For LaSb5O12 (R-3m), we searched for the biaxial strain in the (0001) plane yielding a minimum direct gap of 3.26 eV within 0.01 eV, with each run calculated at the PBEsol level in Quantum ESPRESSO. Runs can be carried out only at 0, +0.5, +1 and +1.5 %, with no intermediate settings.

A first calculation at 0 % gives a value of 3.34 eV. With the first run placed at one end of the range of settings and its result too high, all remaining candidates lie on a single side. Among them, +0.5 % comes next, and it gives 3.30 eV.

A straight line through the last two runs reaches the target at about +1.00 %. The nearest available setting is +1 %, which gives 3.26 eV. This value is within the tolerance, so the search ends after three runs.